### Tuning the volume per atom of Hg3Te2S (P3m1) by share of Hg replaced by Zn

For Hg3Te2S (P3m1), the question is which share of Hg replaced by Zn gives a volume per atom of 28.1 Å³ within 0.2 Å³. Each run is a Stillinger-Weber calculation in LAMMPS. The answer is limited to the computed settings, which are 0, 11.1, 44.4, 77.8 and 100 %.

The search begins at 77.8 % with a result of 26.5 Å³. Too low so far. A second run at 11.1 % fixes the direction and gives 29.9 Å³. A linear estimate through the last two points gives about 46 %, so the next run is at 44.4 %. It yields 28.1 Å³. This value is close enough to 28.1 Å³, so no further runs are needed. Total: three runs.